The target is a volume per atom of 11.609 Å³ for HfO2 (P2_1/c), within 0.010 Å³. The setting to vary is the biaxial strain in the (100) plane. Each run uses PBE in GPAW 26.7.0. We can run the calculation at -1.5, -1, -0.5 and 0 % only.

At 0 %, the first run gives 11.831 Å³. At this point the value is too high. The next setting follows from a known fact: stretching a crystal usually gives it more volume. So we take -0.5 %. This gives 11.757 Å³.

The last two runs give a straight line. It reaches the target at about -1.50 %. We run at -1.5 %, the nearest setting, and get 11.606 Å³. Result: -1.5 % gives 11.606 Å³. This is close enough to 11.609 Å³. In total, three runs were made.